Aim: among 9 crystals that contain indium, find one with a band gap of 0.8 eV, within 0.1 eV. Candidates are calculated one by one with PBEsol in Quantum ESPRESSO. All structures had been relaxed with PBE prior to the calculations. Known in advance for all candidates: the mean atomic mass.

| candidate | structure | mean atomic mass (u) |
|---|---|---|
| Sc4In3N7 | R3m | 44 |
| GaIn2P3 | P3m1 | 65 |
| In3W | Fm-3m | 132 |
| In8As3P5 | Pm | 81 |
| Ga4In6Sb3AsP6 | Pm | 80 |
| Ga2InN3 | P3m1 | 49 |
| Ga4In6SbAs3P6 | Pm | 75 |
| ScInPN | P3m1 | 51 |
| Ga2InN3 | P-3m1 | 49 |

Guide for the search: in crystals that contain indium, earlier results pair a higher mean atomic mass mostly with a smaller band gap.

Run 1: In3W. Result 0.0 eV. Being below the target, this result points to a crystal with a lower mean atomic mass. GaIn2P3, whose mean atomic mass is 65 u, gives 0.4 eV. A lower mean atomic mass should raise the result. Candidate Ga2InN3 (P3m1) (49 u) gives 0.3 eV. The result for Ga2InN3 (P3m1) moved away from the target, against the rule of thumb. The mean atomic mass is not all that counts. Since the value is below the target, Sc4In3N7 follows, with its lower mean atomic mass of 44 u. It gives 0.8 eV. The target was 0.8 eV, and this crystal meets it. Search stopped after four runs.